## Lattice parameter a of V2O3 (R-3m) as a function of pressure

At which pressure does the lattice parameter a of V2O3 (R-3m) reach 6.040 Å, within 0.001 Å? We answer this with PBEsol calculations in VASP. The calculations can be run at 0, 2, 4 and 8 GPa and at no other settings.

The search begins at 8 GPa, with a result of 6.048 Å. 4 GPa is tried next and gives 6.040 Å. It was the only direction left, because the first run used an extreme setting and its value was too high. With this result inside the tolerance, the search is complete.